**Finding the biaxial strain in the (110) plane at which BaFe2AsP (I4mm) reaches a given density**

The target is a density of 6.215 g/cm³ for BaFe2AsP (I4mm), within 0.030 g/cm³, and the setting to find is the biaxial strain in the (110) plane. The runs used PBEsol in GPAW 26.7.0. Settings other than -3, -1.5, 0, +1.5 and +3 % cannot be run.

The first run, at -3 %, gives 6.756 g/cm³. The value so far is too high. Since stretching a crystal usually lowers its density, the next run was -1.5 %, which gave 6.610 g/cm³. The last two runs give a linear estimate of about +2.6 %. The next run is at +3 %, the nearest setting, and gives 6.194 g/cm³. That is within the tolerance of the target, so the search ends here.